**Adjustment of the mean nearest-neighbour distance of GaAlP2 (P-4m2) through the thickness of a film with (100) faces**

The thickness of a film with (100) faces at which the mean nearest-neighbour distance of GaAlP2 (P-4m2) reaches 2.3637 Å, within 0.0010 Å, is determined from calculations with SevenNet-0 in SevenNet. Runs are possible at 5.8, 9.7, 13.6 and 17.5 Å only, and no other settings were considered.

The first calculation, at 13.6 Å, gives 2.3590 Å. The result falls short of the target. The direction of change cannot be inferred from one run alone, so a second run is made at 9.7 Å. It gives 2.3530 Å. The direction of the last step proved wrong. A calculation at 17.5 Å, on the other side, gives 2.3634 Å. Since the deviation from 2.3637 Å is within the tolerance, this setting was accepted and the search was terminated after three runs.